At which thickness of a film with (110) faces does the density of states near the Fermi level of MgNiBi (half-Heusler) reach 0.79 states/eV per atom, within 0.02 states/eV per atom? PBE calculations in VASP 6.6.1 answer this. Calculations are available only at the following settings: 4.4, 6.7, 8.9 and 11.1 Å.

A first run is made at 11.1 Å. It gives 0.49 states/eV per atom.

A value that is too low at an extreme setting leaves one direction open. The search moves to 8.9 Å, which gives 0.69 states/eV per atom.

The direction was right and the distance too short. At 6.7 Å, the value is 0.71 states/eV per atom.

The last step fell short of the target, so the search continues to 4.4 Å, which gives 0.80 states/eV per atom.

This is within the tolerance, which ends the search after four runs.

All runs, in the order performed, are collected in the table below.

```
thickness (Å),DOS within 0.2 eV of the Fermi level (states/eV per atom)
11.1,0.49
8.9,0.69
6.7,0.71
4.4,0.80
```